The question here is at which biaxial strain in the (0001) plane the band gap of Mg2TiGeO6 (R3) reaches 3.184 eV, within 0.004 eV. We answer it with PBE calculations in VASP 6.6.1. The available settings are -0.5, 0, +0.5 and +1 %, and no others can be run.

We start at +1 % and get 3.104 eV.
The first run already used the setting at one end of the range, and the result came out too low. That leaves only the settings on one side, so the next run uses 0 %, which gives 3.160 eV.
A straight line through the last two runs reaches the target at about -0.43 %. The nearest available setting is -0.5 %, which gives 3.186 eV.
That lands within the tolerance, so we are done after three runs.